Goal: a band gap of 3.0 eV, within 0.1 eV, among 10 crystals that contain gallium. Method: WC in GPAW 26.7.0, applied to one candidate after another. Structure relaxation was done separately, with PBEsol.

We already know the mean atomic mass of every candidate. It is listed below:

| candidate | structure | mean atomic mass (u) |
|---|---|---|
| GaInAsP | Pm | 73 |
| AlGa2N3 | I-4m2 | 35 |
| Li2Ga2SO3 | Pc | 29 |
| GaAlN2 | R3m | 31 |
| GaB2SbN2 | P3m1 | 40 |
| LiGaS2 | Pna2_1 | 35 |
| Mn6GaSnC2 | P4/mmm | 54 |
| Al2Ga2SnO8 | C2/m | 34 |
| AlGaCu2O4 | P-3m1 | 36 |
| Al2Ga2AsN3 | Pm | 39 |

Earlier results for crystals that contain gallium show a trend. Those with a higher mean atomic mass mostly have a smaller band gap. We use this to guide the choice. Starting with GaB2SbN2, we obtain 0.0 eV. Too low. The next choice is Li2Ga2SO3, whose mean atomic mass is lower, at 29 u. Its result is 3.0 eV. That crystal meets the target of 3.0 eV. The search ends after two runs.